Biaxial strain in the (0001) plane as a route to a target volume per atom in Si4Ge7Sn (P3m1)

For Si4Ge7Sn (P3m1), we seek the biaxial strain in the (0001) plane at which the volume per atom comes to 23.586 Å³ within 0.060 Å³, using PBEsol calculations in GPAW. Calculations are available only at 0, +1, +2 and +3 %, so the answer must be chosen from these settings.

In the first run, at 0 %, the value obtained is 22.794 Å³. The value so far is too low. Since stretching a crystal usually gives it more volume, the next run uses +1 %, which gives 23.156 Å³. A straight line through the two latest results gives about +2.2 % for the target. The nearest available setting, +2 %, yields 23.546 Å³. With this result inside the tolerance, the search stops.